## Which share of Ga replaced by Al gives Ga6SbAs3P2 (Cm) the band gap we want

So for Ga6SbAs3P2 (Cm), we're looking for the share of Ga replaced by Al where the band gap comes out at 0.913 eV, within 0.050 eV. The runs are SCAN, done in VASP. One thing to know: the crystal structures came from an earlier relaxation with r2SCAN. Runs are possible at 0, 33.3, 50, 83.3 and 100 %. That's the full list.

The first run is at 83.3 %, and it gives 1.157 eV. We're above the target. Which way to move? One run can't say. So we try 33.3 %, and get 0.687 eV. The straight line through the last two results reaches the target near 57 %. So next is 50 %, the closest we have. That gives 0.931 eV. This one is within the tolerance. So we are finished. It took three runs.